**Finding the thickness of a film with (100) faces that gives Al4GaP5 (I-4) a chosen minimum direct gap**

Which thickness of a film with (100) faces gives Al4GaP5 (I-4) a minimum direct gap of 0.92 eV, within 0.03 eV? To find out, we calculate the minimum direct gap with r2SCAN in GPAW 26.7.0 at several settings. The atomic positions and cell shapes come from an earlier relaxation with PBE. We can carry out runs at 4.4, 8.7, 13.1 and 17.4 Å and at no other settings.

Our first calculation is made at 17.4 Å. It gives 1.45 eV.

An extreme setting was used first, and it produced a value above what we want. The search can only go one way from there. The next run, with 8.7 Å, gives 1.26 eV.

We moved in the right direction, but too little. The next run, further on at 4.4 Å, gives 0.92 eV.

This meets the tolerance, and no further runs are needed.